### Target mean nearest-neighbour distance of GaInSe2 (single layer): search over the share of Se replaced by Te

The share of Se replaced by Te is varied until the mean nearest-neighbour distance of GaInSe2 (single layer) lies within 0.0070 Å of 2.6599 Å. The mean nearest-neighbour distance is obtained with r2SCAN in the unnamed plane-wave code. Only the settings 0, 25, 50, 75 and 100 % are available for calculation.

A first calculation at 25 % gives 2.5824 Å. The result is below the target. A second run at 0 % is needed to find the direction. It gives 2.5614 Å.

The result moved away from the target. A run on the other side, at 75 %, gives 2.6644 Å. The deviation from 2.6599 Å is within the tolerance. In total, the search took three runs.

All runs described above are collected in the following table in chronological order.

| share replaced (%) | mean nearest-neighbour distance (Å) |
|---|---|
| 25 | 2.5824 |
| 0 | 2.5614 |
| 75 | 2.6644 |